# Steering the mean nearest-neighbour distance of GeBiSbTe4 (R3m) with the shear strain between [1-100] and [11-20]

The goal is to find the shear strain between [1-100] and [11-20] at which the mean nearest-neighbour distance of GeBiSbTe4 (R3m) comes to 2.994 Å, give or take 0.001 Å. The tool for this is rev-vdW-DF2, run in VASP 6.6.1. The calculations could be run only at 0, +1.5, +3 and +4.5 %.

At +1.5 %, the first calculation yields 3.003 Å. The result lies above the target. A second run, at +4.5 %, is needed to find the direction. It yields 2.986 Å. The last two runs define a straight line. It hits the target at roughly +3.1 %. At +3 %, the nearest setting, the value is 2.994 Å. That is within the tolerance, so the search ends here.